Screening point defects in crystals that contain carbon for a target substitution energy

Worked exercise: from a list of 10 point defects in crystals that contain carbon, identify one with a substitution energy of -1.5 eV, give or take 0.1 eV. The calculations use MACE-MPA-0 in MACE and are done one by one. For each candidate the change in volume per atom has been calculated before, and the values are listed in the table.

| candidate | crystal structure | defect | change in volume (%) |
|---|---|---|---|
| Si4SnC5 | P3m1 | Ge-doped, cell of 30 atoms | 1.03 |
| Nb2CN | Imm2 | S-doped, cell of 32 atoms | 2.41 |
| ZrHf2CN2 | P3m1 | Bi-doped, cell of 24 atoms | 3.16 |
| Si6GeC5 | Cm | Sb-doped, cell of 48 atoms | 1.32 |
| Hf5C3N2 | R-3m | O-doped, cell of 30 atoms | -0.43 |
| Nb2GaC | P6_3/mmc | Sn-doped, cell of 32 atoms | 1.13 |
| Nb2C | CdI2 type | N-doped, cell of 27 atoms | -0.24 |
| NbWC | P4/nmm | Ta-doped, cell of 24 atoms | -0.13 |
| Si5C | P2/m | O-doped, cell of 24 atoms | 5.42 |
| Ti8CN3 | P-4m2 | O-doped, cell of 24 atoms | -0.37 |

In earlier results for point defects in crystals that contain carbon, those with a larger change in volume per atom have mostly had a higher substitution energy, so we choose candidates with this in mind.

We begin with Bi-doped ZrHf2CN2, and its substitution energy is found to be 6.7 eV. Since the value is too high, we choose O-doped Hf5C3N2, with a smaller change in volume per atom of -0.43 %, and obtain -3.4 eV. A straight line through the last two results puts the target at a change in volume per atom of about 0.25 %. Of the candidates left, Ta-doped NbWC (-0.13 %) comes nearest, and it gives -0.2 eV. Too high, so a smaller change in volume per atom is wanted. We take O-doped Ti8CN3 (-0.37 %), which yields -1.5 eV. The answer is O-doped Ti8CN3, which gives -1.5 eV. This took four runs.